The aim here is to find the biaxial strain in the (001) plane at which Si3Ge2Sn (Imm2) has a strain normal to the plane of -1.1 %, within 0.2 %. The calculations use PET-OMAD-S in UPET. Runs exist for -2.4, -1.2, +1.2 and +2.4 % and for no other settings.

We start at -1.2 %, which gives 1.2 %. So far the result is too high. We know that a crystal that is stretched in a plane usually gets thinner across it, so the search moves to +1.2 %. That run gives -1.2 %. That meets the target: at +1.2 % the value is -1.2 %, after two runs.